A target volume per atom of 20.51 Å³ for ZrS2 (CdI2 type), within 0.10 Å³, is approached by varying the isotropic strain, with each run computed using PBE+D3(BJ) in the unnamed code. Only the settings -2, 0, +0.5 and +1.5 % were accessible to the calculations.

The first run, at 0 %, gives 21.81 Å³.
The current value was too high. Given that a stretched lattice has more volume per atom, a run at -2 % was carried out, and 20.53 Å³ was found.
The target of 20.51 Å³ is thus met within the tolerance, and no further runs were required.